A search over crystals that contain lead for a chosen value of formation energy

To find a formation energy of -2.93 eV/atom, within 0.10 eV/atom, among 12 crystals that contain lead, we calculate the formation energy of single candidates in turn, with MACE-MPA-0 in MACE 0.3.16.

For every candidate the mean atomic mass is known beforehand, and we list it below.

| candidate | structure | mean atomic mass (u) |
|---|---|---|
| ZrSi3Ge5Pb | Imm2 | 75 |
| Li2Mg2Pb2O5 | P-3m1 | 51 |
| Sc2ZrPbO6 | P2_1/c | 48 |
| Ta2PbAs2O9 | I4/mmm | 62 |
| HfSnPb2O6 | I4mm | 81 |
| Zn4PbSeS4 | R3m | 68 |
| TaInPb2O6 | I4/m | 81 |
| Cd3Pb3SeS5 | P3m1 | 100 |
| PbSb | I-4m2 | 164 |
| Li9Pb4 | P6_3/mmc | 69 |
| SrTiSnPbO6 | F-43m | 56 |
| Ge5Sn4Pb | R3m | 105 |

Earlier results for crystals that contain lead show that those with a higher mean atomic mass mostly have a higher formation energy. We use this to guide the choice.

1. The first candidate is Li2Mg2Pb2O5, and its formation energy comes out as -1.81 eV/atom.
2. This is too high, so we turn to a crystal with a lower mean atomic mass: Sc2ZrPbO6, whose mean atomic mass is 48 u. It gives -2.94 eV/atom.

That is close enough to the target of -2.93 eV/atom, so this crystal is our answer.